Using rev-vdW-DF2 in VASP 6.6.1, we searched for the biaxial strain in the (0001) plane at which PtSe2 (CdI2 type) has a Fermi velocity of 4.51 ×10⁵ m/s, within 0.01 ×10⁵ m/s. Only 0, +0.5, +1 and +1.5 % are available as settings for the runs.

The run at 0 % gives 4.37 ×10⁵ m/s.

An extreme setting was tried first. It gave a value that was too low, which left settings on one side only. The second run, with +0.5 %, gave 4.44 ×10⁵ m/s.

A straight line through the last two runs reaches the target at about +1.00 %. The nearest available setting is +1 %, which gives 4.51 ×10⁵ m/s.

This lies within the tolerance, which ends the search after three runs.